Using VASP at the PBE level, we search for the biaxial strain in the (001) plane at which the volume per atom of LiAlAg2 (P4/mmm) equals 16.11 Å³ within 0.02 Å³. Runs could be performed exclusively at 0, +0.5, +1 and +1.5 %, and no intermediate settings were considered.

The first run, at 0 %, gives 16.00 Å³.

The current value is too low. As stretching a crystal usually gives it more volume, the appropriate next setting is +0.5 %, for which the calculation returned 16.10 Å³.

This falls within the tolerance, and the search is accordingly concluded.